### The work function of films that contain silicon: a screening study

Which of 14 films that contain silicon has a work function of 4.997 eV, within 0.040 eV? The work function is calculated with PBEsol in VASP 6.6.1, one candidate at a time.

Previously calculated values of mean nearest-neighbour distance are as follows.

| candidate | crystal structure | film | mean nearest-neighbour distance (Å) |
|---|---|---|---|
| VCoSi(100) | Pnma | 8.9 Å | 2.307 |
| Pt2SiGe(100) | Pmn2_1 | 3.6 Å | 2.433 |
| CaAl2Si2(11-20) | P-3m1 | 6.2 Å | 2.577 |
| ScHfSi(10-10) | P6_3/mmc | 4.0 Å | 2.746 |
| TiPdSi2(110) | Pmc2_1 | 8.8 Å | 2.454 |
| PdPtSiGe(100) | Pmn2_1 | 7.1 Å | 2.401 |
| V2W5Si5Ge3(100) | – | 8 Å, V at the surface | 2.572 |
| MgIr2Si(110) | Heusler | 4.2 Å | 2.527 |
| NiIrSi2(110) | Pmm2 | 6.7 Å | 2.325 |
| Ni2PtSi3(010) | – | 10 Å, Pt at the surface | 2.326 |
| Si2Sn(110) | I4/mmm | 7.1 Å | 2.618 |
| Ni2SiGe(010) | Pmn2_1 | 10.5 Å | 2.305 |
| ZrCuSiP(100) | P4/nmm | 5.3 Å | 2.430 |
| TiCoSi(100) | Pnma | 6.1 Å | 2.284 |

Earlier results for films that contain silicon show that a larger mean nearest-neighbour distance mostly comes with a smaller work function. This trend guides the choice of candidates. The first candidate is Si2Sn(110), with a calculated work function of 3.918 eV. The value lies below the target, so Ni2PtSi3(010), whose mean nearest-neighbour distance is smaller at 2.326 Å, is calculated next. It gives 5.063 eV. With the result too high, the search turns to a larger mean nearest-neighbour distance. PdPtSiGe(100), with 2.401 Å, gives 4.772 eV. Outcome of the screening: no match. Expected range of mean nearest-neighbour distance, from the results and the search rule: 2.326 Å to 2.401 Å. Untried candidates in that range: none. Closest computed value: 5.063 eV, for Ni2PtSi3(010).